At which strain along [0001] under uniaxial stress does the transverse strain of Al2GaAs2P (P3m1) come to 0.223 %, within 0.020 %? Calculations with PBEsol in VASP answer this. Runs are possible at -1, -0.5, +0.5 and +1 % only.

The initial setting is +1 %, and the result is -0.197 %.
The current value is too low. It is known that a crystal that is stretched in one direction usually shrinks across it. This points the search to -0.5 %, and the run there gives 0.102 %.
A straight line through the last two runs reaches the target at about -1.11 %. The nearest available setting is -1 %, and it gives 0.210 %.
The value falls within the tolerance of the target, which ends the search.